# Reaching a target band gap in ZnIn2Se4 (P-42m) by varying the share of Se replaced by S

To find the share of Se replaced by S at which ZnIn2Se4 (P-42m) has a band gap of 0.880 eV, within 0.020 eV, a series of PBEsol calculations was run in VASP 6.6.1. Only the settings 0, 25, 50, 75 and 100 % were available for the runs.

The search begins at 25 %, with a result of 0.926 eV. As the result is too high and the direction of change is not yet known, we try 75 % next and obtain 1.199 eV. Since the change was in the wrong direction, the next calculation goes to the other side, to 0 %, and gives 0.878 eV. Since this falls within the tolerance, the search is finished.